Objective: find the pressure at which the band gap of SrHfAl2O6 (R32) reaches 4.00 eV, within 0.02 eV. Method: PBEsol calculations in Quantum ESPRESSO. The accessible settings are limited to 0, 4, 8 and 16 GPa.

The first run, at 16 GPa, gives 4.06 eV. The extreme setting used first gave a value above the target, so the search continues on one side only, with 4 GPa. The result is 3.90 eV. By a linear estimate, the target lies at about 11.5 GPa. Running at the nearest available setting, 8 GPa, gives 3.96 eV. The results for the adjacent settings 8 GPa and 16 GPa enclose 4.00 eV, yet each lies outside the tolerance. The closest result belongs to 8 GPa and amounts to 3.96 eV. Joining the two results by a straight line gives an estimate of about 11.2 GPa for the target.

The runs are summarized below in the sequence in which they were carried out.

<table>
<tr><th>pressure (GPa)</th><th>band gap (eV)</th></tr>
<tr><td>16</td><td>4.06</td></tr>
<tr><td>4</td><td>3.90</td></tr>
<tr><td>8</td><td>3.96</td></tr>
</table>